Here we go through 12 crystals of space group Cm, calculating the minimum direct gap of one at a time with PBEsol in Quantum ESPRESSO, until one reaches 1.807 eV within 0.100 eV. The structures used here come from an earlier relaxation with PBE. The mean atomic mass is already known for every candidate and is listed below.

\begin{tabular}{lr}
\hline
candidate & mean atomic mass (u) \\
\hline
ScAl2GaN4 & 28.08 \\
AlGaIn2S6 & 51.87 \\
Cd7Te4Se2S & 106.23 \\
MgZnO2 & 30.42 \\
ScGa2InO6 & 39.52 \\
AlGaInN3 & 42.26 \\
ScAlO3 & 23.99 \\
ScAlGaInO6 & 35.25 \\
Ge2TeS & 76.23 \\
AlGaInAs3 & 72.72 \\
Al3GaIn2N6 & 38.70 \\
AlGaInP3 & 50.74 \\
\hline
\end{tabular}

In earlier results for crystals of space group Cm, a higher mean atomic mass usually came with a smaller minimum direct gap. The search makes use of this. The search begins with ScAl2GaN4. Its calculated minimum direct gap is 3.087 eV. The result is above the target. Next is AlGaIn2S6, with a higher mean atomic mass of 51.87 u, which gives 1.258 eV. Linear estimation from the last two results points to a mean atomic mass of about 44.73 u. Next is AlGaInN3, closest at 42.26 u, giving 1.090 eV. The result for AlGaInN3 moved away from the target, against the rule of thumb. So the mean atomic mass is not all that counts. We continue the search. We need a higher value, so we choose MgZnO2 with its lower mean atomic mass of 30.42 u. It gives 1.810 eV. This crystal is the one we were looking for.